The question in this section is which of 13 crystals of space group P-43m has a volume per atom of 13.1 Å³, to within 0.7 Å³. The volume per atom was calculated one candidate at a time with OFR2 in VASP 6.6.1. The table below gives the mean atomic mass of every candidate, which was known beforehand.

| candidate | mean atomic mass (u) |
|---|---|
| Cd4Te3Se | 113.93 |
| Hf4PdPt3Ge4 | 141.34 |
| Si4GeC3 | 27.63 |
| Nb4Co4SiGe3 | 71.11 |
| Nb4Co4Si3Ge | 63.69 |
| InAu4Pd7 | 137.30 |
| Si4Ge3C | 42.78 |
| Zr4PdPt3Ge4 | 112.26 |
| Ti4PdPt3Ge4 | 97.80 |
| Cd4TeSe3 | 101.77 |
| Cu3AsS4 | 49.23 |
| ScB3N4 | 16.68 |
| In7Au4Pd | 141.50 |

Previous results indicate that, for crystals of space group P-43m, those with a higher mean atomic mass tend to have a larger volume per atom as well. I used this to select the candidates.

1. First, ScB3N4 was calculated, and the result is 7.9 Å³.
2. The value is below the target, so the next candidate has a higher mean atomic mass. This is Si4Ge3C (42.78 u), which gives 17.9 Å³.
3. Based on a straight line through the last two results, the mean atomic mass needed is about 30.25 u. The closest remaining candidate is Si4GeC3 (27.63 u), giving 12.7 Å³.

This is within the tolerance, so this crystal is the one that was being looked for.